Among 11 crystals of space group Immm, we look for a density of 8.55 g/cm³, within 0.40 g/cm³. One candidate at a time, PET-OMat-S calculations in UPET give the density. We start from the mean atomic mass, already known for all candidates:

| candidate | mean atomic mass (u) |
|---|---|
| Co2NiPd2Si10 | 44.68 |
| Au3BrCl2 | 123.62 |
| VCu2 | 59.34 |
| Zr2HfSe6 | 92.75 |
| Mg2MnSe3 | 56.74 |
| InBi | 161.90 |
| Ti2CrN3 | 31.63 |
| Ti2VC3 | 30.45 |
| Ta4WC5 | 96.77 |
| TiIr2WO8 | 62.01 |
| Pt2Rh | 164.36 |

Among crystals of space group Immm, a higher mean atomic mass mostly goes with a higher density, according to earlier results. This guides which candidate we try.

Our first calculation, for VCu2, yields 8.05 g/cm³.

The result is too low. Next comes Zr2HfSe6, whose mean atomic mass is higher at 92.75 u, and it yields 6.49 g/cm³.

Contrary to the rule of thumb, the value for Zr2HfSe6 lies further off, so the mean atomic mass is not the whole story. Since the value is too low, we try Au3BrCl2, which has a higher mean atomic mass (123.62 u). It gives 7.38 g/cm³.

Fitting a straight line to the last two results gives about 164.20 u for the mean atomic mass. The closest candidate left is Pt2Rh (164.36 u), which yields 18.11 g/cm³.

Since the value is too high, we try InBi, which has a lower mean atomic mass (161.90 u). It gives 8.79 g/cm³.

That makes this crystal the one we want, and we stop here.